Task: among 14 niobium-doped crystals, find one with a change in volume per atom of −0.699 %, within 0.080 %. The change in volume per atom is calculated one candidate at a time with PBEsol in Quantum ESPRESSO. Earlier calculations give the distance to the site's neighbours of each candidate:

```
candidate   crystal structure                      defect  mean distance to neighbours (Å)
Li2HfMoO6                  R3  Nb-doped, cell of 40 atoms                             1.98
WMoN2                    P3m1  Nb-doped, cell of 32 atoms                             2.19
MoO3                ReO3 type  Nb-doped, cell of 32 atoms                             1.95
Sr3ZrTi2O9              P-3m1  Nb-doped, cell of 45 atoms                             1.97
HfMo2             cubic Laves  Nb-doped, cell of 24 atoms                             3.13
WN                    WC type  Nb-doped, cell of 36 atoms                             2.20
ZrHfTiN3                 P3m1  Nb-doped, cell of 24 atoms                             2.21
Zr2Ir                  I4/mcm  Nb-doped, cell of 24 atoms                             3.19
Li2ZrWO6                   R3  Nb-doped, cell of 40 atoms                             1.99
ScNi2             cubic Laves  Nb-doped, cell of 24 atoms                             2.83
HfMoN2                  P-6m2  Nb-doped, cell of 36 atoms                             2.28
La2Ti2O7                Fd-3m  Nb-doped, cell of 44 atoms                             2.00
Ti3GeC2              P6_3/mmc  Nb-doped, cell of 48 atoms                             2.20
IrRuO4                   Cmmm  Nb-doped, cell of 24 atoms                             1.98
```

Among niobium-doped crystals, those with a larger distance to the site's neighbours mostly have a smaller change in volume per atom, according to earlier results. The choice follows that.

The first candidate is Nb-doped WN. Its change in volume per atom comes out as 0.226 %.

Too high. A crystal with a larger distance to the site's neighbours comes next: Nb-doped ScNi2, at 2.83 Å. It gives −0.665 %.

Done in two runs: this crystal is the one that was looked for.